## Setting the density of SrTiSnPbO6 (I-4) by biaxial strain in the (100) plane

At which biaxial strain in the (100) plane does the density of SrTiSnPbO6 (I-4) come to 7.44 g/cm³, within 0.01 g/cm³? Calculations with LDA in GPAW 26.7.0 answer this. Calculations can be carried out for -1.5, -0.75, 0, +0.75 and +1.5 % only, and at no other setting.

At 0 %, the first result is 7.57 g/cm³.
The current value is too high. Since stretching a crystal usually lowers its density, the next run uses +1.5 %. It gives 7.44 g/cm³.
This satisfies the tolerance, so no further runs are needed. Total: two runs.